Using PET-OMat-S in UPET 0.3.1, we look for the strain along [001] under uniaxial stress that brings the transverse strain of Ni2SiGe (Pmn2_1) to 1.015 %, with a tolerance of 0.090 %. The available settings are limited to -2.4, -1.2, +1.2 and +2.4 %.

Our first try is at +2.4 %, which gives -0.864 %. Our current value is too low, and a crystal that is stretched in one direction usually shrinks across it. The search therefore moves to +1.2 %, which gives -0.438 %. A linear estimate from the last two runs points to about -2.9 %. The nearest setting we can use is -2.4 %, and it gives 0.980 %. The result falls within the tolerance, so the search is finished after three runs.